At what share of P replaced by S does the lattice parameter a of Zn3Cu3P4 (P-43m) reach 5.481 Å, to within 0.001 Å? We answer this with PET-MAD-S 1.6 calculations in UPET. Calculations are available only at 0, 6.25, 12.5 and 25 %, so the answer has to be one of these settings.

A first calculation at 25 % yields 5.494 Å. The first run used a setting at the end of the available range, and its result was too high. Only settings on one side therefore remain, and the next to try is 12.5 %, which gives 5.485 Å. Drawing a straight line through the last two results, we expect the target near 6.9 %. We therefore run at 6.25 %, the closest available setting, and obtain 5.479 Å. So the search ends without a match. Between 6.25 % and 12.5 % the result passes through 5.481 Å, but neither setting lands within the tolerance. The nearer is 6.25 % (5.479 Å). Interpolating linearly, the target would be met at about 8.3 %.